To find which of 14 crystals of three elements has a mean nearest-neighbour distance within 0.040 Å of 1.728 Å, I calculated the candidates in turn with SevenNet-l3i5, using SevenNet. The mean atomic mass is already known for every candidate, and I list it below.

```
candidate         structure  mean atomic mass (u)
Zr6NiGe2              P-62m                    83
TiAl2Ni                P3m1                    40
Y2Hf2O7               Fd-3m                    59
Al4CuPt              P4/mmm                    61
Pb6Se5S                P2/m                   139
ScAlO3                   R3                    24
MgHgSe2                 R3m                    96
CrMoO6                 P4mm                    30
SiTeO4                 Cmmm                    37
Cd7SeS6                 R3m                    76
MgZn3F8                Immm                    31
SiSn3C4               P-43m                    54
TiGeO3     cubic perovskite                    34
In4Sb3N               P-43m                   105
```

I chose with one rule in mind: for crystals of three elements, earlier results show the mean atomic mass and the mean nearest-neighbour distance mostly rise together, so a higher mean atomic mass points to a larger mean nearest-neighbour distance.

First up was TiGeO3, at 2.101 Å. Too high. Next I took CrMoO6, whose mean atomic mass is lower (30 u), and got 1.732 Å. So this is the crystal I was looking for, and I stopped after two runs.